For Li2GaRh (F-43m), the share of Ga replaced by Al is varied until the calculated lattice parameter a equals 5.926 Å within 0.001 Å. All runs use PBEsol in VASP. Only the following settings can be evaluated: 0, 25, 50, 75 and 100 %.

The starting point is 0 %. The result there is 5.916 Å. The opening run was placed at the end of the range and returned a value below the target. This leaves candidate settings on one side only. The run at 50 % follows and yields 5.926 Å. The result is close enough to the target, and the search stops after two runs.